## Minimum optical phonon frequency of GeSnO4 (Cmmm) as a function of strain along [010] under uniaxial stress

At which strain along [010] under uniaxial stress does the minimum optical phonon frequency of GeSnO4 (Cmmm) come to 159.90 cm⁻¹, within 1.00 cm⁻¹? The question is addressed by calculations with rigid-ion Morse, carried out in LAMMPS. Because the runs were restricted to -1.2, 0, +1.2 and +2.4 %, intermediate settings are not considered here.

Starting at -1.2 %, the calculation returns 173.04 cm⁻¹.

Because the opening run at the extreme end of the range already produced a value above the target, the search could move in one direction only. At +1.2 % the result was 159.65 cm⁻¹. This lies within the tolerance, and the search ends.